### A target defect formation energy among gallium vacancies in crystals that contain phosphorus

A defect formation energy of 3.68 eV, within 0.09 eV, is sought among 10 gallium vacancies in crystals that contain phosphorus. Candidates are calculated one after another with PBE in VASP.

The following table shows the outward shift of the neighbours for each candidate, taken from earlier calculations.

| candidate | crystal structure | defect | mean outward shift of neighbours (Å) |
|---|---|---|---|
| AlGa3AsP3 | R3m | Ga vacancy (site 3 of 3), cell of 31 atoms | -0.04 |
| Ga6SbAs2P3 | P3m1 | Ga vacancy (next to 1 As and 3 P), cell of 35 atoms | -0.14 |
| AlGa2In3P6 | P3m1 | Ga vacancy (site 1 of 2), cell of 35 atoms | 0.00 |
| Al2Ga2BP5 | R3m | Ga vacancy (site 1 of 2), cell of 29 atoms | -0.24 |
| AlGa2P3 | P3m1 | Ga vacancy (site 1 of 2), cell of 23 atoms | -0.05 |
| GaAlP2 | P-4m2 | Ga vacancy (site 2 of 2), cell of 23 atoms | -0.01 |
| Ga2PN | P3m1 | Ga vacancy (next to 1 N), cell of 35 atoms | 0.13 |
| Ga4AsP3 | P-43m | Ga vacancy, cell of 31 atoms | -0.12 |
| Ga4Sb3P | P-43m | Ga vacancy, cell of 31 atoms | -0.26 |
| Ga5InP6 | Cm | Ga vacancy (site 4 of 5), cell of 23 atoms | -0.16 |

Earlier results for gallium vacancies in crystals that contain phosphorus show that those with a larger outward shift of the neighbours mostly have a higher defect formation energy. This trend guided the choice of candidates. First, the Ga vacancy in AlGa2In3P6 is tried. It gives a defect formation energy of 4.33 eV. The result is too high. The next crystal, the Ga vacancy in Ga4AsP3, has a smaller outward shift of the neighbours of -0.12 Å. It yields 4.00 eV. A linear estimate from the last two results gives an outward shift of the neighbours of about -0.24 Å. The closest remaining crystal is the Ga vacancy in Al2Ga2BP5, at -0.24 Å. Its result is 3.92 eV. This is too high. A crystal with a smaller outward shift of the neighbours is next. This is the Ga vacancy in Ga4Sb3P, with an outward shift of the neighbours of -0.26 Å. It gives 2.10 eV. Of the values computed in four runs, the one for the Ga vacancy in Al2Ga2BP5 (3.92 eV) came closest. By those results and the search rule, the wanted crystal should have an outward shift of the neighbours between -0.26 Å and -0.24 Å. No untried candidate falls there, so the search ends without a result.